Target: a volume per atom of 22.92 Å³ for Ge (diamond), within 0.90 Å³. Parameter: share of Ge replaced by C. Method: r2SCAN in the unnamed code. Only the settings 0, 25, 50, 87.5 and 100 % can be run.

A first calculation at 25 % yields 16.92 Å³.

The result falls short of the target. A second run at 87.5 %, needed to establish the direction, yields 7.14 Å³.

The previous step led away from the target, so 0 %, on the other side, is tried next. The result is 22.85 Å³.

This meets the target of 22.92 Å³ within the tolerance, and the search stops here.